**Search among crystals of space group P6_3/mmc for a given elastic constant C33**

We seek, among 9 crystals of space group P6_3/mmc, one whose elastic constant C33 is 104.8 GPa within 10.0 GPa, calculating the elastic constant C33 of one candidate at a time with PET-OMat-S in UPET 0.3.1. The volume per atom of each candidate is known from earlier calculations:

\begin{tabular}{lr}
\hline
candidate & volume per atom (Å³) \\
\hline
TaMoN2 & 10.5 \\
Li3Sb & 19.8 \\
Li9Si4 & 14.9 \\
VHI & 23.4 \\
BaZrS3 & 26.0 \\
GaInSe3 & 25.9 \\
Nb4GeC3 & 13.0 \\
Nb2AlC & 14.8 \\
CsNiCl3 & 27.7 \\
\hline
\end{tabular}

The choice is guided by earlier results for crystals of space group P6_3/mmc, in which those with a larger volume per atom mostly have a lower elastic constant C33.

First candidate: BaZrS3, with an elastic constant C33 of 93.8 GPa.

Too low, so a crystal with a smaller volume per atom is next: GaInSe3, with volume per atom 25.9 Å³. It gives 77.7 GPa.

Result for GaInSe3: further from the target, against expectation from volume per atom. The search continues nonetheless. Since the last result is too low, the next candidate has a smaller volume per atom: VHI, at 23.4 Å³, giving 106.0 GPa.

The result matches the target 104.8 GPa, so this is the crystal looked for. The search stops after three runs.